## Locating a target volume per atom among crystals of space group R-3 that contain oxygen

Which of 10 crystals of space group R-3 that contain oxygen has a volume per atom of 11.08 Å³, within 0.07 Å³? We answer this by calculating candidates one by one with CHGNet 0.3.0 in the chgnet package. The mean atomic mass of each candidate is already known and is listed below.

| candidate | mean atomic mass (u) |
|---|---|
| Na2NbOsO6 | 43 |
| Li2TaNbO6 | 38 |
| MgGeO3 | 29 |
| In6TeO12 | 53 |
| Ca3WO6 | 40 |
| Na2VOsO6 | 38 |
| MnFeBi2O6 | 62 |
| La2GaFeO6 | 50 |
| Na2TaOsO6 | 51 |
| CoSnO3 | 45 |

For crystals of space group R-3 that contain oxygen, a higher mean atomic mass mostly goes with a larger volume per atom, as earlier results show. We use this to choose among the candidates.

A first calculation for Na2NbOsO6 yields a volume per atom of 11.92 Å³. The value lies above the target, so the next candidate should have a lower mean atomic mass. We choose Li2TaNbO6 (38 u) and obtain 11.08 Å³. It matches the target of 11.08 Å³, and the search stops with this crystal.